The aim is to find which of 14 crystals that contain lutetium has a Young's modulus of 272.1 GPa, within 9.0 GPa. The Young's modulus is calculated for one candidate at a time with PET-OMat-S in UPET.

The following table gives the mean nearest-neighbour distance of every candidate. These values come from earlier calculations.

```
candidate     structure  mean nearest-neighbour distance (Å)
LuTaP2Cl2          R-3m                                2.587
Lu2O3             P-3m1                                2.215
DyLuZn17            R3m                                2.624
Lu3InN4          P4/mmm                                2.347
LuPd2            I4/mmm                                2.886
Lu3CoPt2Bi3        Imm2                                2.786
Lu2Ga8Cu         P4/mmm                                2.761
Lu3TlC            Pm-3m                                2.587
Lu2Fe3NiB4C2       C222                                1.852
Lu2MgC2           P-3m1                                2.457
LuInCuAu          F-43m                                2.918
LaLuB4C4           P4/m                                1.771
LuAlN2           P4/mmm                                2.243
LaLuAl2O6         P-3m1                                1.951
```

Earlier results for crystals that contain lutetium show that those with a larger mean nearest-neighbour distance mostly have a lower Young's modulus. This was used to guide the choice.

1. Starting with Lu3TlC, the calculated Young's modulus is 177.2 GPa.
2. The value is under the target. Next is Lu2O3, whose mean nearest-neighbour distance is smaller, at 2.215 Å. The result is 125.9 GPa.
3. The result for Lu2O3 moved away from the target, against the rule of thumb. The mean nearest-neighbour distance therefore does not determine the result alone. Because the result is too low, LaLuB4C4 is calculated next, as its mean nearest-neighbour distance of 1.771 Å is smaller. It gives 268.9 GPa.

The result matches the target of 272.1 GPa, so this is the crystal sought. The search took three runs.